The question here is at which thickness of a film with (11-20) faces the ionisation energy of AlGa2AsP2 (P3m1) reaches 6.39 eV, within 0.01 eV. We'll answer it with PBE0@PBE calculations in GPAW. Before any of this, the crystal structures were relaxed using PBEsol. The runs are limited to 3.9, 5.9, 7.8 and 9.8 Å, with nothing in between.

Our first run is at 7.8 Å, and it comes out at 6.13 eV. The value is below the target, but one run doesn't tell us which way to move. At 5.9 Å we get 6.15 eV. The last step went the right way but not far enough, so we go further, to 3.9 Å. That gives 6.39 eV. That's within the tolerance of the target, so we can stop here.